The question is which of 12 crystals of three elements has an elastic constant C11 of 260.7 GPa, within 10.0 GPa. I answer it by calculating the candidates one after another with PBE in the unnamed plane-wave code.

Before choosing, I collected the mean nearest-neighbour distance of each candidate from earlier calculations, as shown in the following table.

```
candidate         structure  mean nearest-neighbour distance (Å)
HfNbC2               P4/mmm                               2.2775
In3As2P               I-4m2                               2.6362
CdCO3                  R-3c                               1.5035
ScGaN2                 P3m1                               2.0052
NaBiTe2                R-3m                               3.2014
PdPtSi                P-62m                               2.4578
ZnSn3Te4              Pm-3m                               3.1341
MgGeO3                  R-3                               1.9206
PtRhPb4                I422                               2.9755
Mn2CoSi               F-43m                               2.4329
AlBiO3     cubic perovskite                               2.0540
HfGeO4               I4_1/a                               1.8532
```

To choose the next candidate, I relied on earlier results for crystals of three elements: in these, a larger mean nearest-neighbour distance mostly comes with a lower elastic constant C11. I started with Mn2CoSi. Its elastic constant C11 comes out as 290.4 GPa. The value is above the target. I therefore chose PdPtSi, with its larger mean nearest-neighbour distance of 2.4578 Å, and got 265.5 GPa. I therefore ended the search here, since this is the crystal I set out to find.